The question addressed is which strain along [1-100] under uniaxial stress gives ZrTaCN (P3m1) a uniaxial stress of 9.7 GPa to within 1.0 GPa. The answer comes from a series of PBE calculations in CP2K. The available settings are -2.4, -1.2, +1.2 and +2.4 %, and runs at any other setting are not possible.

The first run, at +1.2 %, gives 4.7 GPa.

The latest result is too low. The next setting is taken from the side indicated by the fact that more stretching needs more tensile stress, so the search proceeds to +2.4 %, where the value is 9.4 GPa.

Since the result falls inside the tolerance, the search is complete after two runs.